What strain along [001] under uniaxial stress gives GaIn2Sb2P (I-4m2) the uniaxial stress we want?

The question here is which strain along [001] under uniaxial stress brings the uniaxial stress of GaIn2Sb2P (I-4m2) to -0.440 GPa, within 0.100 GPa. We answer it with revTPSS calculations in VASP. The choice is limited to the settings that can actually be calculated, namely -2, -1, +1 and +2 %.

We start at +2 % and get 1.009 GPa. With the current value too high, we can use a simple physical fact. More stretching needs more tensile stress. Following this, the search moves to -1 % and obtains -0.458 GPa. That is within the tolerance, so the search ends here after two runs. Interpolated between the runs, the precise point for -0.440 GPa lies near -0.96 %.